Sought: the share of P replaced by N at which GaP (zinc blende) has a maximum zone-centre vibration frequency of 508 cm⁻¹, within 20 cm⁻¹. Calculated with PET-OMAD-S in UPET 0.3.1. No settings other than 0, 25, 50, 75 and 100 % are available for runs.

The search starts at 25 %, with a result of 469 cm⁻¹. The result lies below the target, and a single run gives no direction. The run at 50 % gives 512 cm⁻¹.

The result is within the tolerance, and the search stops. Interpolation between the runs puts exactly 508 cm⁻¹ at about 47.7 %.